At which pressure does TaVO4 (Cmmm) reach a lattice parameter c of 2.975 Å, within 0.003 Å? PBEsol calculations in VASP answer this. The calculations can be run at 0, 5, 10, 15 and 20 GPa and at no other setting.

A first run at 0 GPa yields 2.995 Å.

So far the value is too high, and pressure usually shortens the lattice parameters. This points to 5 GPa, giving 2.977 Å. This is within the tolerance of the target, so the search ends.